Target: a transverse speed of sound of 4.28 km/s, within 0.10 km/s. Candidates: 10 crystals that contain sodium. Each is calculated with MACE-MPA-0 in MACE, one at a time.

Earlier calculations give the mean nearest-neighbour distance for each candidate. These values are listed below.

```
candidate       structure  mean nearest-neighbour distance (Å)
Na2TiO3              Immm                               2.0842
NaLiAl2O4          C222_1                               1.8682
NaTa2O5              Cmmm                               2.0898
NaLi3Nb4N8           R-3m                               2.1791
NaAg7O4              R-3m                               2.0987
Na2TaAsO6             R-3                               1.9851
CsNa2Bi           Heusler                               3.5833
Na2Li2TaNb3O12         R3                               1.9808
Na10In2Se3S5           P1                               2.6823
NaNdZr2O6           Fm-3m                               2.2471
```

Earlier results for crystals that contain sodium show that those with a larger mean nearest-neighbour distance mostly have a lower transverse speed of sound. This guides the choice.

First candidate: CsNa2Bi. Result: 1.49 km/s.

This is too low. A crystal with a smaller mean nearest-neighbour distance is next: Na10In2Se3S5, with 2.6823 Å. It gives 1.90 km/s.

Too low. Next is NaLiAl2O4, whose mean nearest-neighbour distance is smaller at 1.8682 Å. The result is 4.26 km/s.

This crystal matches the target. No further candidates are needed.